The question was what biaxial strain in the (110) plane brings the mean nearest-neighbour distance of TiC (rock salt) to 2.1461 Å, give or take 0.0010 Å. I searched for the answer with PET-OMAD-S in UPET. Of all the settings, only -0.8, 0, +0.8 and +1.6 % are open to me for runs.

I started at +0.8 % and got 2.1492 Å. The value so far was too high. Since stretching a crystal usually moves its atoms apart, I knew which side to go to, and the next run at 0 % gave 2.1465 Å. Close enough to the target, so I stopped here.